The target is an effective hole mass of 0.383 mₑ, with a tolerance of 0.040 mₑ. There are 11 crystals that contain germanium to choose from. Each effective hole mass comes from an LDA calculation in GPAW. The input structures had been relaxed with rev-vdW-DF2.

Each candidate has a known minimum direct gap from previous calculations. The table shows these values.

```
candidate,minimum direct gap (eV)
GeSnPCl (Pmn2_1),1.180
InGe2BiS5 (P3m1),0.674
GeSiO3 (R-3),3.638
GePbPBr (Pmn2_1),0.957
Ge4TeSe3 (Pm),0.557
GeSnS2 (P2_1/m),0.961
Ge3SnO4 (Pm),1.562
Zn2Ge3Sn3O8 (P4mm),1.127
Ge2Bi3SbTe8 (Pm),0.395
MgGeO2 (Pnma),1.255
GeSnS2 (Cmc2_1),0.897
```

For crystals that contain germanium, earlier data link minimum direct gap and effective hole mass. A larger minimum direct gap mostly comes with a larger effective hole mass. The search follows this link.

The search starts with GeSiO3. The result is 0.583 mₑ. The value is too high. The next crystal, MgGeO2, has a smaller minimum direct gap of 1.255 eV. The result is 0.942 mₑ. MgGeO2 did not follow the tendency. Its result is further from the target. The minimum direct gap is not the whole story, and the search goes on. We're over the target, so the next candidate should have a smaller minimum direct gap. Ge2Bi3SbTe8 has 0.395 eV, and it comes out at 0.082 mₑ. The last two results, joined by a straight line, suggest a minimum direct gap of about 0.696 eV. InGe2BiS5 is nearest among those left, at 0.674 eV. It gives 1.287 mₑ. By a straight line through the last two results, the target lies near a minimum direct gap of 0.465 eV. The next candidate is Ge4TeSe3, with 0.557 eV. It gives 0.362 mₑ. The value for Ge4TeSe3, 0.362 mₑ, is within the tolerance. The search is complete.